### Which of the crystals of the NiAs type has the wanted density

Task: among 15 crystals of the NiAs type, identify one whose density is 3.86 g/cm³ to within 0.20 g/cm³. The density is obtained with LDA calculations in VASP, one crystal at a time. For every candidate the mean atomic mass is known in advance:

\begin{tabular}{lr}
\hline
candidate & mean atomic mass (u) \\
\hline
PdSi & 67.3 \\
CoAg & 83.4 \\
PtBi & 202.0 \\
MoAs & 85.4 \\
BaO & 76.7 \\
BN & 12.4 \\
HfP & 104.7 \\
BeSe & 44.0 \\
NiSn & 88.7 \\
ZrTe & 109.4 \\
InN & 64.4 \\
NiS & 45.4 \\
LaH & 70.0 \\
TiP & 39.4 \\
LaI & 132.9 \\
\hline
\end{tabular}

For crystals of the NiAs type, earlier results show the density is mostly higher where the mean atomic mass is higher. That points the way. The calculation for BeSe, taken first, gives 5.15 g/cm³. The result is too high, so a crystal with a lower mean atomic mass comes next: BN, with a mean atomic mass of 12.4 u. It gives 3.92 g/cm³. This crystal therefore meets the requirement, which ends the search.